Choosing the pressure for a desired density in Re (hcp)

The target is a density of 21.17 g/cm³ for Re (hcp), with a tolerance of 0.03 g/cm³, and the setting to be varied is the pressure. The calculations are done with r2SCAN in VASP 6.6.1. The calculations are possible at the settings 0, 2.5, 5 and 10 GPa and at no others.

As a starting point, a run at 0 GPa yields 21.03 g/cm³. So far the value is too low. Since pressure raises the density, the next setting should lie on the side that corrects this, and 5 GPa was chosen. It gave 21.29 g/cm³. Drawing a straight line through the last two runs places the target near 2.7 GPa. The closest setting that can be used is 2.5 GPa, and there the result is 21.16 g/cm³. This is within the tolerance, and the search ends here after three runs.